A survey of crystals of two elements for a chosen formation energy

We search among 12 crystals of two elements for one whose formation energy equals -1.2242 eV/atom to within 0.0500 eV/atom. Each candidate is calculated in turn, using N12 in VASP.

The mean atomic mass is already known for every candidate, and the table below lists it.

```
candidate    structure  mean atomic mass (u)
ZrO2          I4_1/amd                 41.07
In2Pt           I4/mcm                141.57
GaAs         NiAs type                 72.32
CoSi             P2_13                 43.51
GaAs          wurtzite                 72.32
GeN2              Pa-3                 33.55
Ti6C5             C2/m                 31.57
GaAs       zinc blende                 72.32
Zr6C5             C2/m                 55.22
AlN                R3m                 20.49
AlN          NiAs type                 20.49
Ta6C5             C2/m                104.16
```

The choice of candidates is guided by what earlier results show for crystals of two elements, namely that those with a higher mean atomic mass mostly have a higher formation energy.

1. For the first candidate, CoSi, the formation energy is found to be -0.8683 eV/atom.
2. That result is too high, so a crystal with a lower mean atomic mass comes next: GeN2, whose mean atomic mass is 33.55 u. It gives 0.2586 eV/atom.
3. The calculation for GeN2 goes against the rule of thumb, since the result moved away from the target. Other factors besides the mean atomic mass matter, but we continue the search. Since the value lies above the target, we turn to a crystal with a lower mean atomic mass, namely AlN (R3m) with 20.49 u, and obtain -1.2524 eV/atom.

Because this result meets the target of -1.2242 eV/atom within the tolerance, this crystal is the one the search was after.